Candidates are drawn from 15 films with (001) faces that contain oxygen, and for each in turn the electron affinity is calculated with HSE06@PBE in GPAW. The aim is a value of 1.3 eV, within 0.1 eV. The geometries were taken from an earlier relaxation with r2SCAN.

The band gap of each candidate is known from earlier calculations and is listed below.

\begin{tabular}{lrrr}
\hline
candidate & crystal structure & film & band gap (eV) \\
\hline
MgSiO3(001) & C2/c & 7.4 Å & 4.9 \\
BeO(001) & P4\_2/mnm & 8.1 Å & 7.1 \\
TaInO4(001) & P2/c & 10.4 Å & 4.5 \\
HfO2(001) & Pbca & 15.1 Å & 5.1 \\
TaAlO4(001) & P2/c & 9.8 Å & 4.9 \\
BaO2(001) & I4/mmm & 10.3 Å & 4.1 \\
MgGeO3(001) & Pnma & 9.9 Å & 3.6 \\
ZrGeO4(001) & I4\_1/a & 10.5 Å & 5.8 \\
YAsO4(001) & I4\_1/a & 11.1 Å & 5.8 \\
Sb2O3(001) & Pccn & 5.4 Å & 1.4 \\
NaReO4(001) & I4\_1/a & 11.5 Å & 5.2 \\
AgReO4(001) & I4\_1/a & 8.5 Å & 3.7 \\
CaMoO4(001) & I4\_1/a & 11.3 Å & 5.2 \\
SiO2(001) & C2/c & 10.3 Å & 4.0 \\
Ta2O5(001) & C2/c & 5.4 Å & 4.5 \\
\hline
\end{tabular}

Within films with (001) faces that contain oxygen, earlier work shows that a smaller electron affinity is mostly found together with a larger band gap, and candidates are chosen accordingly.

The first calculation, for TaAlO4(001), yields 3.1 eV. The result exceeds the target. The next candidate is therefore BeO(001), whose band gap is larger at 7.1 eV, and it yields 1.3 eV. This crystal meets the target within the tolerance and is the one sought, found after two runs.